# Finding a crystal with a chosen bulk modulus among crystals that contain lutetium

Out of 14 crystals that contain lutetium, the goal is one with a bulk modulus of 80.60 GPa, within 6.00 GPa. Candidates are calculated one after another with PBEsol in VASP.

Here are the volumes per atom of the candidates, taken from calculations done before:

| candidate | structure | volume per atom (Å³) |
|---|---|---|
| LuSc3N4 | P-43m | 14.761 |
| LuScAl2O6 | Fm-3m | 9.529 |
| Li2LuYF8 | I-4 | 11.646 |
| LuTa2AlO8 | Immm | 11.540 |
| Lu2ZnS4 | spinel | 21.770 |
| Lu2TaNbSi4O16 | P-4m2 | 10.728 |
| KLuSn2O6 | P4/mmm | 12.889 |
| LuGaO3 | Cm | 16.289 |
| LuAu2 | I4/mmm | 19.289 |
| Lu4O | Pm-3m | 21.153 |
| LuInPd2 | Heusler | 18.123 |
| LuYSi2O7 | C2 | 12.616 |
| LuZnSn | half-Heusler | 22.159 |
| LuOs2Si2 | I4/mmm | 16.110 |

Earlier results for crystals that contain lutetium show that those with a larger volume per atom mostly have a lower bulk modulus. That is a useful guide when choosing the next candidate.

For LuTa2AlO8, the first one tried, the bulk modulus is 198.71 GPa.

To bring the value down, the next candidate needs a larger volume per atom. That is LuAu2, with 19.289 Å³, which gives 126.93 GPa.

We are above the target, so I chose LuZnSn, which has a larger volume per atom (22.159 Å³). The calculation gives 68.33 GPa.

Fitting a straight line to the last two results gives a volume per atom of about 21.558 Å³. The remaining candidate closest to that is Lu2ZnS4 (21.770 Å³), and it comes out at 77.95 GPa.

So this crystal is the one, found after four runs.